Target: a band gap of 0.458 eV, within 0.030 eV. Candidates: 9 crystals that contain nitrogen. Each is calculated in turn with PBE in VASP 6.6.1.

From earlier calculations, the volume per atom is known for every candidate:

```
candidate  structure  volume per atom (Å³)
Zr3VC2N2        R-3m                 11.59
HfNb2CN2        I4mm                 11.34
TaNbVN3        P-6m2                 10.24
Ga4InN5          R3m                 12.60
Nb2CN          P-3m1                 10.95
Sr2ZnN2       I4/mmm                 19.42
Y2ScBN4           Cm                 17.35
TaNb2N3       Pmn2_1                 10.94
Mg4SnN4        P-43m                 13.42
```

The choice is guided by earlier results for crystals that contain nitrogen: where the volume per atom is larger, the band gap is mostly larger as well. The search starts with Y2ScBN4, which gives 1.599 eV. That is too high, so the next candidate has a smaller volume per atom: TaNb2N3, at 10.94 Å³. It gives 0.000 eV. A straight line through the last two results puts the target at a volume per atom of about 12.78 Å³. Ga4InN5 comes nearest among those left, at 12.60 Å³, and gives 0.521 eV. Linear estimate: a volume per atom of about 12.40 Å³. Nearest remaining candidate: Zr3VC2N2, at 11.59 Å³. Result: 0.000 eV. The search for 0.458 eV ends without a match. Results so far and the search rule point to a volume per atom between 11.59 Å³ and 12.60 Å³. None of the remaining candidates lies there. Of all four runs, the one for Ga4InN5 came closest, at 0.521 eV.